A crystal with the wanted Debye temperature, picked from crystals that contain oxygen

Goal: find which of 10 crystals that contain oxygen has a Debye temperature of 368.2 K, within 10.0 K. We calculate the Debye temperature one candidate at a time with PET-OMAD-S in UPET.

The candidates with their known mean atomic mass:

| candidate | mean atomic mass (u) |
|---|---|
| HgAs2O6 (P-31m) | 50 |
| La3Si2N3O4 (Immm) | 48 |
| BaMo2PbO8 (I-4) | 55 |
| ZnWPb2O6 (Fm-3m) | 76 |
| Rb3VO8 (I-42m) | 36 |
| BiVO4 (P4/nbm) | 54 |
| MgCdC2O6 (R-3) | 26 |
| LaScO3 (P-6m2) | 46 |
| LiRhO2 (R-3m) | 35 |
| Li2O (antifluorite) | 10 |

For crystals that contain oxygen, past results show mean atomic mass and Debye temperature mostly moving in opposite directions: a higher mean atomic mass, a lower Debye temperature. That steers the search.

La3Si2N3O4 goes first and gives 549.9 K. The last result is above the target, so the search moves to a higher mean atomic mass. BaMo2PbO8, with 55 u, gives 253.5 K. Too low, so we chose HgAs2O6, with a lower mean atomic mass of 50 u. It gives 362.1 K. This one fits 368.2 K within the tolerance, so the search ends here after three runs.